Which of these 12 crystals that contain germanium has a formation energy of -0.849 eV/atom, within 0.080 eV/atom? We calculate the formation energy for one candidate at a time, using PBEsol in the unnamed code. Here is the volume per atom for each candidate, as found in earlier calculations:

<table>
<tr><th>candidate</th><th>volume per atom (Å³)</th></tr>
<tr><td>GeSn3O8 (P2/m)</td><td>11.5</td></tr>
<tr><td>Sc4Au4GeSn3 (P-43m)</td><td>21.5</td></tr>
<tr><td>Si5GeC4 (P3m1)</td><td>12.3</td></tr>
<tr><td>GeSnPb2 (P-6m2)</td><td>33.1</td></tr>
<tr><td>SiGe8Sn (Cm)</td><td>23.6</td></tr>
<tr><td>Ti2NbGe6 (C222)</td><td>15.6</td></tr>
<tr><td>Ni5Pd3Si2Ge6 (Pm)</td><td>13.9</td></tr>
<tr><td>TiNbGe (P3m1)</td><td>17.0</td></tr>
<tr><td>CoPdGe2 (Pmc2_1)</td><td>14.2</td></tr>
<tr><td>Ba2SiGeO6 (Fm-3m)</td><td>11.3</td></tr>
<tr><td>Ge3C (P3m1)</td><td>17.0</td></tr>
<tr><td>Co3Mo3Si2Ge2 (Pm)</td><td>13.7</td></tr>
</table>

For crystals that contain germanium, a larger volume per atom mostly goes with a higher formation energy, as earlier results show. That helps us decide which candidate to try.

1. We start with Ba2SiGeO6. Its formation energy comes out as -2.454 eV/atom.
2. Too low. So we look for a larger volume per atom and choose SiGe8Sn, at 23.6 Å³. Its result is 0.026 eV/atom.
3. A linear estimate based on the last two results points to a volume per atom of about 19.3 Å³. We pick Sc4Au4GeSn3, whose volume per atom of 21.5 Å³ is nearest among the remaining crystals, and get -0.800 eV/atom.

So this is the crystal we were looking for, and the search stops here after three runs.